### Screening crystals of space group R-3m by formation energy

This page tracks a search among 12 crystals of space group R-3m. The goal is a formation energy of -1.637 eV/atom, give or take 0.080 eV/atom. Candidates are calculated one by one with SevenNet-l3i5 in SevenNet. Earlier calculations give the mean nearest-neighbour distance of each candidate. The table below lists them.

```
candidate   mean nearest-neighbour distance (Å)
Cs2LiScCl6                                 2.76
CoPdSi2Ge2                                 2.38
EuAgO2                                     2.14
Ca3La3Pb2                                  3.59
Zr3Hf2CN4                                  2.29
Mg4Hg3O7                                   2.24
LiDy4MnCd2                                 3.10
InAgO2                                     2.14
Al2Cu3                                     2.55
Zr2TiAl                                    2.96
NaTaP2                                     2.62
NaHF2                                      1.45
```

The choice is guided by earlier results for crystals of space group R-3m. They show that a larger mean nearest-neighbour distance mostly comes with a higher formation energy. Candidate 1 is CoPdSi2Ge2. It gives -0.282 eV/atom. Above target. The next choice is NaHF2, with a smaller mean nearest-neighbour distance of 1.45 Å. Its result is -2.285 eV/atom. Too low. We move to a larger mean nearest-neighbour distance and try EuAgO2 (2.14 Å). The result is -1.781 eV/atom. A straight line through the last two points hits the target near a mean nearest-neighbour distance of 2.34 Å. The best remaining match is Zr3Hf2CN4, at 2.29 Å. Its result is -1.616 eV/atom. This is the crystal the search was after. It took four runs to find it.